### Finding the pressure that gives BaCaZr2O6 (P4/mmm) a chosen lattice parameter c

Using VASP 6.6.1 with PBE, we search for the pressure at which the lattice parameter c of BaCaZr2O6 (P4/mmm) equals 8.28 Å to within 0.01 Å. We are restricted here to a fixed set of settings, namely 0, 2.5, 5 and 10 GPa.

At 10 GPa, the first calculation yields 8.21 Å. We know that pressure usually shortens the lattice parameters. With the current value too low, this points to 5 GPa as the next setting, and the run there gives 8.28 Å. The value at 5 GPa, 8.28 Å, lies within the tolerance, and we stop here after two runs.